Finding the biaxial strain in the (001) plane that gives CoRuSi2 (P2_1) a set density

Which biaxial strain in the (001) plane gives CoRuSi2 (P2_1) a density of 7.772 g/cm³, within 0.010 g/cm³? Runs with PBEsol in VASP settle it. The available settings are -3, -2, -1 and 0 %, and no others.

We start at 0 % and obtain 7.559 g/cm³. The value so far is too low. Since stretching a crystal usually lowers its density, the next setting is -2 %, which gives 7.712 g/cm³. A straight line through the last two results points to roughly -2.8 %. We take -3 %, the nearest setting available, and get 7.776 g/cm³. That meets the target 7.772 g/cm³ within the tolerance. Search complete after three runs.